We search for the biaxial strain in the (11-20) plane that sets the in-plane stress of Ba2AuPtAs2 (P-6m2) to -1.2 GPa within 0.2 GPa. Each run uses PBE in the unnamed code. Calculations are available only at -1.5, -0.75, +0.75 and +1.5 %.

We begin with +0.75 %, which gives 0.6 GPa. The result to date is too high. The next step follows from the fact that more stretching needs more tensile stress. Setting -0.75 % gives -0.7 GPa.

Fitting a straight line to the last two points gives roughly -1.33 %. The nearest setting we can use is -1.5 %. It returns -1.5 GPa. Between -1.5 % and -0.75 %, two neighbouring settings, the result passes the target of -1.2 GPa. Both results lie outside the tolerance. With -1.5 GPa, -1.5 % is the closer of the two. The target would be reached at roughly -1.22 % on a straight line.